Calculations with PBEsol in GPAW 26.7.0, one candidate at a time, are used to find which of 9 crystals of space group P31m has a transverse speed of sound of 3.33 km/s, allowing 0.07 km/s.

Each candidate comes with a known mean atomic mass, collected in the table below.

| candidate | mean atomic mass (u) |
|---|---|
| Zn6TeS5 | 56.68 |
| AlGa2Ag3S6 | 56.87 |
| Hg6TeS5 | 124.29 |
| Cd6SeS5 | 76.14 |
| Al6SbAs3P2 | 47.53 |
| Ga6SbAs5 | 76.23 |
| Al2GaAg3S6 | 53.30 |
| Si9GeSn2 | 46.90 |
| Si6Ge5C | 45.31 |

In earlier calculations on crystals of space group P31m, a higher mean atomic mass has mostly been accompanied by a lower transverse speed of sound, which gives the search a sensible direction.

1. The search starts with AlGa2Ag3S6, which gives 2.43 km/s.
2. Being too low, the result points towards a lower mean atomic mass, so Si6Ge5C is tried next. Its mean atomic mass is 45.31 u, and it yields 4.02 km/s.
3. Drawing a straight line through the two latest results suggests a mean atomic mass of roughly 50.33 u. The nearest remaining candidate is Al6SbAs3P2, at 47.53 u, which yields 3.31 km/s.

That falls inside the tolerance, so this is the crystal the search set out to find.